This section looks for the biaxial strain in the (001) plane at which the density of KLaSn2O6 (I-42m) comes to 6.33 g/cm³ (to within 0.02 g/cm³). The calculations use MACE-MPA-0 in MACE. Runs are possible at -2, -1, 0, +1 and +2 % and at no other settings.

Starting at 0 %, we obtain 6.22 g/cm³. So far the result is too low. Given that stretching a crystal usually lowers its density, the setting on the side indicated is -1 %, and it yields 6.30 g/cm³. The last step went the right way but not far enough, so the next run is at -2 %, further on. It gives 6.38 g/cm³. Since -2 % and -1 % are adjacent settings whose results lie on opposite sides of 6.33 g/cm³, and neither is close enough, no setting satisfies the tolerance. The best available is -1 %, which gives 6.30 g/cm³. Linear interpolation suggests the target would lie at about -1.4 %.